This section searches 9 germanium-doped crystals for a crystal with a substitution energy of 1.31 eV, allowing a deviation of 0.10 eV. Calculations with SG4 in VASP are carried out for one candidate after another. The table below lists the distance to the site's neighbours of each candidate, taken from earlier calculations.

| candidate | crystal structure | defect | mean distance to neighbours (Å) |
|---|---|---|---|
| CdCu2SiS4 | Pmn2_1 | Ge-doped, cell of 32 atoms | 2.238 |
| ZrSiO4 | I4_1/amd | Ge-doped, cell of 36 atoms | 1.732 |
| InP | rock salt | Ge-doped, cell of 32 atoms | 2.814 |
| Ca3SnO | Pm-3m | Ge-doped, cell of 40 atoms | 3.346 |
| FeSi | CsCl type | Ge-doped, cell of 32 atoms | 2.397 |
| ZnCuAgSiTe4 | I-4 | Ge-doped, cell of 32 atoms | 2.632 |
| SrSiO3 | cubic perovskite | Ge-doped, cell of 40 atoms | 1.895 |
| SrSnO3 | Imma | Ge-doped, cell of 30 atoms | 1.938 |
| ScSiSe3 | – | Ge-doped, sheet, cell of 40 atoms | 2.356 |

The choice is guided by earlier results for germanium-doped crystals, in which a larger distance to the site's neighbours was mostly accompanied by a lower substitution energy. The calculation for Ge-doped InP, the first candidate, gives 0.55 eV. The value falls short of the target. The next choice is Ge-doped FeSi, which has a smaller distance to the site's neighbours of 2.397 Å, and the calculation gives 1.27 eV. This crystal meets the target of 1.31 eV within the tolerance, and the search ends after two runs.